Biaxial strain in the (010) plane and the volume per atom of Co3Rh (Cmmm)

The target is a volume per atom of 12.181 Å³ for Co3Rh (Cmmm), within 0.010 Å³. To find the biaxial strain in the (010) plane that gives it, runs with MACE-MPA-0 in MACE were made. Calculations can only be run at -0.8, 0, +0.8 and +1.6 %.

At 0 %, the first run gives 12.007 Å³. Because stretching a crystal usually gives it more volume, a value that is too low calls for a move toward +0.8 %. The run there gives 12.097 Å³. The last two runs, joined by a straight line, point to about +1.55 %. Taking the nearest setting, +1.6 %, gives 12.176 Å³. With this, the search is complete after three runs.